Task: find the pressure at which ScAlO3 (C2/c) has a volume per atom of 9.49 Å³ (tolerance 0.03 Å³). Method: PBE, in the unnamed code. Given: calculations can be carried out at 0, 4, 8 and 12 GPa and at no intermediate or further setting.

First result, at 0 GPa, is 9.70 Å³. Result so far: too high. Known relation: pressure lowers the volume per atom. Next setting accordingly: 8 GPa. Value: 9.32 Å³.

The linear estimate is about 4.4 GPa, and the nearest setting available is 4 GPa. It gives 9.50 Å³. The result lies within the tolerance around the target 9.49 Å³. The search stops after three runs.